I want to find the biaxial strain in the (110) plane at which SiGe (zinc blende) has a volume per atom of 21.996 Å³, to within 0.060 Å³. The runs use Tersoff in LAMMPS. The calculations can be set up at -1.2, 0, +1.2 and +2.4 %, and at no other settings.

First run: at 0 %, the value is 21.272 Å³.

The value so far is too low. Since stretching a crystal usually gives it more volume, the next run moves to +2.4 %, which gives 22.026 Å³.

The target of 21.996 Å³ is now met within the tolerance, so the search ends after two runs.